At which biaxial strain in the (001) plane does the strain normal to the plane of Ta (P4_2/mnm) come to 0.425 %, within 0.080 %? Calculations with EAM in LAMMPS give the answer. Calculations are available only at the following settings: -1, -0.5, +0.5 and +1 %.

A first calculation at -1 % yields 0.833 %. At this point the result is too high. It is known that a crystal that is stretched in a plane usually gets thinner across it. The search therefore continues with +0.5 %, and the value becomes -0.405 %. The last two runs, joined by a straight line, point to about -0.51 %. The nearest available setting is -0.5 %. It gives 0.411 %. The result lies within the tolerance, and no further runs are needed.